## A target band gap among crystals of three elements

Using VASP 6.6.1 and PBE+U, the band gap of 14 crystals of three elements is calculated one candidate at a time until a value of 3.179 eV within 0.100 eV is found.

The table below lists the known mean atomic mass of each candidate.

```
candidate             mean atomic mass (u)
YNiSb (half-Heusler)                 89.79
Li6ZnS4 (P6_3mc)                     21.39
CdAl2O4 (spinel)                     32.91
ZrTiO4 (I-4m2)                       33.85
CrInO3 (R3c)                         42.96
TiSi3O8 (Cmmm)                       21.68
TiWO4 (Cmmm)                         49.28
MgPbS2 (P3m1)                        73.91
Zn2TeS (P-4m2)                       72.60
CoAgO2 (R-3m)                        49.70
CdGeP2 (I-42d)                       61.75
Ti4TeSe3 (P-6m2)                     69.50
ZnPbS2 (P3m1)                        84.17
ZnCdO2 (P-4m2)                       52.45
```

A trend is known from earlier results for crystals of three elements: a higher mean atomic mass mostly goes with a smaller band gap. It is applied here to guide the choice.

1. The first candidate is CoAgO2, with a calculated band gap of 1.551 eV.
2. A lower mean atomic mass is sought because the last value is too low. The candidate Li6ZnS4 (21.39 u) is taken and gives 3.223 eV.

This result is close enough to 3.179 eV, and the crystal is taken as the one sought. In total, two runs were made.